**Determination of the pressure that gives TaCr2 (P6_3/mmc) the required minimum optical phonon frequency**

The aim is to find the pressure at which the minimum optical phonon frequency of TaCr2 (P6_3/mmc) reaches 78 cm⁻¹, within 1 cm⁻¹. This is determined by calculations with SevenNet-l3i5 in SevenNet. The set of admissible settings is restricted to 0, 5, 10, 15 and 20 GPa.

The search begins at 0 GPa, where the result is 75 cm⁻¹. At the extreme setting used first, the computed value is too low. The remaining settings lie on a single side, and 5 GPa is taken next. It gives 78 cm⁻¹. The deviation from 78 cm⁻¹ is within the tolerance. The search is therefore complete after two runs.